To identify which of 11 crystals that contain magnesium reaches a shear modulus of 10 GPa, within 1 GPa, the candidates are calculated in turn with PBEsol+D3 in SIESTA 5.4.2. The table below lists the mean nearest-neighbour distance of the candidates as known from earlier calculations.

| candidate | mean nearest-neighbour distance (Å) |
|---|---|
| MgZnSe2 (P3m1) | 2.4783 |
| Mg3Te2S (I-4m2) | 2.6185 |
| MgCdS2 (R3m) | 2.4613 |
| MgGeN2 (P3m1) | 1.8848 |
| MgCd3Se2S2 (P3m1) | 2.5123 |
| MgZnSe2 (R3m) | 2.4732 |
| MgTe (NiAs type) | 2.9540 |
| MgTe (wurtzite) | 2.7741 |
| MgI2 (CdI2 type) | 2.9180 |
| MgSn3O4 (Amm2) | 2.1208 |
| Mg2TeSe (Pmn2_1) | 2.6175 |

It is known from earlier results for crystals that contain magnesium that the shear modulus is mostly lower when the mean nearest-neighbour distance is larger. The search is directed accordingly. A shear modulus of 16 GPa is obtained for the first candidate, MgCdS2. The result exceeds the target, and a candidate with a larger mean nearest-neighbour distance is therefore chosen, namely Mg2TeSe (2.6175 Å). It yields 12 GPa. The last two results, joined by a straight line, suggest a mean nearest-neighbour distance of about 2.6956 Å. Among those left, Mg3Te2S (2.6185 Å) is closest, and it gives 13 GPa. The value obtained for Mg3Te2S does not follow the expected tendency and moves away from the target. The mean nearest-neighbour distance alone is thus not decisive, and the search proceeds. As the value is too high, MgTe (wurtzite) is calculated next, its mean nearest-neighbour distance being larger at 2.7741 Å. The result is 10 GPa. The crystal sought is thus found after four runs.